The goal is a strain normal to the plane of −1.5 % for MnCdSeS (R3m), within 0.2 %. The setting varied is the biaxial strain in the (0001) plane. Calculations use PBEsol in the unnamed plane-wave code. Calculations are restricted to the settings -2, -1, +1 and +2 %.

The first run is at +1 %. It gives −1.0 %.

The current value is too high. It is known that a crystal that is stretched in a plane usually gets thinner across it. The search therefore moves to +2 %, which gives −1.9 %. The target of −1.5 % lies between the results for +1 % and +2 %. These two settings are neighbours in the available range. Neither result is within the tolerance. The closest is +2 %, with −1.9 %. A straight line between the two results reaches the target at about +1.6 %.